We want the volume per atom of TiWO4 (P2_1/c) to come to 11.61 Å³, give or take 0.01 Å³, and we look for the strain along [100] under uniaxial stress that does this. Each run is a PET-OMat-S calculation in UPET 0.3.1. Only -2, -1, 0, +1 and +2 % can be chosen as settings for a run.

We begin with 0 %, which gives 11.58 Å³.

At this point the value is too low. Recall that stretching a crystal usually gives it more volume. Following this, we move to +2 %, which gives 11.64 Å³.

The linear estimate from the two latest results is about +1.0 %. The closest setting to that is +1 %, which gives 11.61 Å³.

Since this lies within the tolerance, we stop here.